# Selection of a crystal by maximum zone-centre phonon frequency without LO shift among crystals that contain zinc

This section searches 13 crystals that contain zinc for a maximum zone-centre phonon frequency without LO shift of 288.45 cm⁻¹, within 20.00 cm⁻¹. Calculations are done individually with VASP, using PBE.

Values of volume per atom for each candidate, from earlier calculations, are listed below.

| candidate | structure | volume per atom (Å³) |
|---|---|---|
| Zn5SeS4 | R3m | 20.85 |
| ZnHgTeSe | Pmm2 | 29.96 |
| ScZnGaO4 | R3m | 11.71 |
| ZnCd3S4 | P3m1 | 24.60 |
| Zn4SeS3 | P3m1 | 21.02 |
| Mg2ZnCdO4 | P3m1 | 13.37 |
| MgZn4O5 | R-3m | 10.08 |
| KZnF3 | cubic perovskite | 14.11 |
| ZnGeN2 | P3m1 | 11.99 |
| Ca2ZnPt | Amm2 | 24.85 |
| Mg4ZnO5 | C2/m | 9.70 |
| Zn3TeSeS | P3m1 | 24.32 |
| ZrZn2 | cubic Laves | 16.89 |

For crystals that contain zinc, earlier results indicate that a larger volume per atom mostly goes with a lower maximum zone-centre phonon frequency without LO shift. The next candidate is chosen on this basis.

The search starts with KZnF3, which gives 386.85 cm⁻¹. Above target. Next is Zn5SeS4, with a larger volume per atom (20.85 Å³). Result: 322.49 cm⁻¹. From a straight line through the two most recent results, the target lies at a volume per atom of about 24.41 Å³. The next run is therefore Zn3TeSeS (volume per atom 24.32 Å³), giving 292.69 cm⁻¹. This meets the target of 288.45 cm⁻¹, so the search ends with this crystal after three runs.